## Finding the right biaxial strain in its plane for a chosen mean nearest-neighbour distance in BN (single layer)

The question here is which biaxial strain in its plane brings the mean nearest-neighbour distance of BN (single layer) to 1.422 Å, within 0.002 Å. We answer it with r2SCAN calculations in GPAW 26.7.0. Results can be obtained for -1.5, -0.75, 0, +0.75 and +1.5 % and nothing in between.

We start at 0 % and get 1.443 Å.

With the current value too high, we can use a simple physical fact. Stretching a crystal usually moves its atoms apart. Following this, the search moves to −1.5 % and obtains 1.421 Å. That is close enough, and the search ends.